### Screening crystals that contain arsenic for one particular density of states near the Fermi level

Here are 11 crystals that contain arsenic. We want one whose density of states near the Fermi level comes to 0.19 states/eV per atom, within 0.02 states/eV per atom. Candidates are calculated one after another with r2SCAN+SOC in the unnamed code. Before any calculation, the mean atomic mass of every candidate is at hand:

\begin{tabular}{lrr}
\hline
candidate & structure & mean atomic mass (u) \\
\hline
ZrZn4Sb2As2 & P4/mmm & 82.90 \\
NbSiAs & P4/nmm & 65.30 \\
ZrZn4As2P2 & P4/mmm & 62.73 \\
Cu3AsS4 & P-43m & 49.23 \\
ZrZn4Bi2As2 & P4/mmm & 102.28 \\
Ga3InBAs5 & R3m & 70.94 \\
GaAs & rock salt & 72.32 \\
W3As4 & I4/mmm & 121.60 \\
WSiAs & P4/nmm & 95.62 \\
BaPdAs & P-6m2 & 106.22 \\
InAs & rock salt & 94.87 \\
\hline
\end{tabular}

Among crystals that contain arsenic, a higher mean atomic mass usually goes with a higher density of states near the Fermi level. The search uses this as a guide.

1. The first calculation is for GaAs. It yields 0.50 states/eV per atom.
2. This is above the target. A candidate with a lower mean atomic mass should help, and ZrZn4As2P2 has one, at 62.73 u. Its result is 0.13 states/eV per atom.
3. Drawing a straight line through the last two results suggests a mean atomic mass of about 64.29 u. Next is NbSiAs, which comes nearest with 65.30 u. It returns 0.18 states/eV per atom.

It lies within the tolerance, so this is the crystal that was sought. The search took three runs.